## Reaching a chosen mean nearest-neighbour distance in ZnS (zinc blende) by adjusting the share of Zn replaced by Cd

For ZnS (zinc blende), the share of Zn replaced by Cd giving a mean nearest-neighbour distance of 2.3533 Å within 0.0100 Å is sought through PBEsol calculations in Quantum ESPRESSO 7.5. We considered exclusively the values 0, 25, 50, 75 and 100 %.

A first calculation at 100 % returns 2.5264 Å. Here the first setting, taken from one end of the range, gave too high a result. Consequently, the search moves to 50 %, which gives 2.3799 Å.

Since the previous step did not go far enough, 0 % is tried and returns 2.3178 Å. A straight line through the last two runs reaches the target near 29 %. The nearest available setting, 25 %, gives 2.3512 Å. The result agrees with the target of 2.3533 Å within the tolerance, and the search is complete.